At what pressure does the mean nearest-neighbour distance of TcN (Pm-3m) reach 2.0287 Å, within 0.0006 Å? Calculations with LAK in VASP are used to answer this. Runs can be performed only at 0, 1.5, 3 and 6 GPa.

The initial run is made at 0 GPa and gives 2.0316 Å.

The last value was too high, and pressure usually brings the atoms closer together. Accordingly, 1.5 GPa is tried next and yields 2.0285 Å.

That result lies within the tolerance, and the search is complete.

Interpolated between the calculated points, a value of exactly 2.0287 Å lies at about 1.40 GPa.